Searching crystals that contain aluminium for a target effective electron mass

The task is to find which of 11 crystals that contain aluminium has an effective electron mass of 0.23 mₑ, within 0.02 mₑ. The effective electron mass is calculated for one candidate at a time, with LDA in Quantum ESPRESSO. The table below shows the band gap for each candidate. These values come from earlier calculations.

| candidate | structure | band gap (eV) |
|---|---|---|
| Al4SbAs3 | P-43m | 0.64 |
| AlGa2Cu3O6 | C2/m | 1.50 |
| Sc2AlInN4 | R-3m | 1.29 |
| GaAlSb2 | P-4m2 | 0.41 |
| Al3GaIn2N6 | P3m1 | 1.82 |
| AlIn2P3 | Imm2 | 1.30 |
| Sc2AlIn3N6 | P31m | 1.56 |
| AlSb | wurtzite | 0.98 |
| AlInAg2Te4 | I-4 | 0.54 |
| AlInO3 | R3c | 2.63 |
| LaAlO3 | cubic perovskite | 3.49 |

Earlier results cover crystals that contain aluminium. In them, a larger effective electron mass usually accompanies a larger band gap. That trend guides which candidate comes next. The search starts with GaAlSb2. The result is 0.11 mₑ. Too low. The next pick is AlSb, whose band gap is larger, at 0.98 eV. The result is 0.15 mₑ. The last two results suggest, on a straight line, a band gap of about 2.12 eV. The nearest candidate still open is Al3GaIn2N6 (1.82 eV). Its result is 0.34 mₑ. Linear estimate: the target lies at a band gap of about 1.33 eV. Among those left, AlIn2P3 is closest, with 1.30 eV. It gives 0.11 mₑ. Drawn straight through the last two results, the line meets the target near 1.57 eV in band gap. Sc2AlIn3N6 comes nearest of the rest, at 1.56 eV. The value is 0.22 mₑ. The target is met by Sc2AlIn3N6, with 0.22 mₑ. In all, five runs were made.